## Electron affinity among films with (11-20) faces

The search looked for an electron affinity of 3.66 eV, within 0.10 eV, among 9 films with (11-20) faces. Each candidate was calculated in turn in VASP at the PBE level. The crystal structures had been relaxed with PBEsol before these calculations.

The band gap of each candidate, known from earlier calculations, was as follows.

```
candidate,crystal structure,film,band gap (eV)
Na2HCl(11-20),R-3m,5.6 Å,3.044
AlTlSeS(11-20),R3m,7.3 Å,1.193
La2ScAlO6(11-20),R-3,11.1 Å,3.821
In2PN(11-20),R3m,7.6 Å,0.624
Hg2PBr(11-20),R3m,8.6 Å,1.207
GaAlAs2(11-20),R3m,4.0 Å,1.692
ScInN2(11-20),R-3m,9.8 Å,0.472
NiPtTe2(11-20),R3m,3.9 Å,0.220
AlH3(11-20),R-3c,8.8 Å,2.227
```

In earlier results for films with (11-20) faces, those with a larger band gap tended to have a smaller electron affinity. Candidates were chosen with this in mind.

The search began with In2PN(11-20), which gave 4.50 eV. Too high. The search moved to a larger band gap and chose Hg2PBr(11-20), at 1.207 eV, which gave 4.07 eV. The straight line through the last two points reached the target at a band gap near 1.763 eV. The next candidate was therefore GaAlAs2(11-20), whose band gap is 1.692 eV. It gave 3.71 eV. The crystal therefore met the requirement, and the search stopped here.